Pressure as a handle on the mean nearest-neighbour distance of TaS2 (P6_3/mmc)

I looked for the pressure that brings the mean nearest-neighbour distance of TaS2 (P6_3/mmc) to 2.461 Å, within 0.001 Å, using PBE+D3(BJ) in the unnamed plane-wave code. Keep in mind that runs are only possible at 0, 1.5, 3 and 6 GPa, so the answer has to be one of those settings.

I started at 6 GPa and got 2.444 Å.

The current value is too low, and pressure usually brings the atoms closer together. That makes 1.5 GPa the sensible next step. It gave 2.461 Å.

This one is inside the tolerance, which ends the search.